**Band gap of AlIn4P5 (R3m) as a function of biaxial strain in the (10-10) plane**

We look for the biaxial strain in the (10-10) plane at which AlIn4P5 (R3m) has a band gap of 0.82 eV. A deviation of up to 0.01 eV is accepted. Each run is a PBE calculation with VASP. The list of possible settings is fixed: -2.4, -1.2, 0, +1.2 and +2.4 %. Runs at other settings are not possible.

Starting point: +1.2 %. This gives 0.61 eV.

Too low so far. We do not yet know which way to move, so we test -1.2 %. This gives 0.82 eV. That is close enough to 0.82 eV. We stop after two runs.